# Screening crystals of space group Cm for a set value of formation energy

Candidates from a set of 15 crystals of space group Cm are calculated in turn, with PBEsol in VASP, until one has a formation energy within 0.080 eV/atom of -0.640 eV/atom. For each candidate, the volume per atom is already available from previous calculations.

```
candidate    volume per atom (Å³)
In2Ag2Sn                     21.5
VW3Si6Ge2                    13.6
In4BiSb3                     35.4
Sc2SiGeO7                    11.9
Y2Sc2GaN5                    12.3
Si3GeSnPb3                   29.1
HfTiSi3Ge                    15.3
ZnGaAgSe3                    23.7
Mo2As3P                      16.0
Al2GaIn2N5                   12.4
Al2In4Sb3P3                  27.9
Pb4TeS3                      33.5
Ti2FeRuO6                    14.0
Zr2WMo3N6                    10.6
TaNb3Bi2As2                  19.7
```

Earlier results for crystals of space group Cm show that those with a larger volume per atom mostly have a higher formation energy. This guides the choice.

The calculation for Ti2FeRuO6, the first candidate, yields -1.957 eV/atom.

The result falls short of the target. The next candidate should have a larger volume per atom, and Al2In4Sb3P3, at 27.9 Å³, is chosen. It yields -0.143 eV/atom.

A straight line through the last two results puts the target at a volume per atom of about 24.1 Å³. Of the remaining candidates, ZnGaAgSe3 is nearest, with 23.7 Å³. It gives -0.479 eV/atom.

Joining the last two results by a straight line gives a volume per atom of about 21.7 Å³ for the target. In2Ag2Sn, whose volume per atom is 21.5 Å³, is the nearest remaining choice and gives 0.036 eV/atom.

Contrary to the expected tendency, In2Ag2Sn lies further from the target than before. The volume per atom alone does not decide the outcome, and the search goes on. Since the value is too high, the search moves to a smaller volume per atom. HfTiSi3Ge, with 15.3 Å³, gives -0.614 eV/atom.

This is the crystal sought. The search ends after five runs.